## SiGe5N8 (Pm): finding the biaxial strain in the (001) plane that gives the wanted volume per atom

Runs with PET-OMat-S in UPET are used to pin down the biaxial strain in the (001) plane at which the volume per atom of SiGe5N8 (Pm) equals 12.3 Å³, to within 0.1 Å³. Runs can only be done at -3.6, -2.4, -1.2 and 0 %. Nothing in between is available.

At -1.2 % the calculation returns 12.1 Å³. 0 % was chosen next because stretching a crystal usually gives it more volume and the last value was too low. It comes out at 12.3 Å³. That is near enough to 12.3 Å³. Search finished after two runs.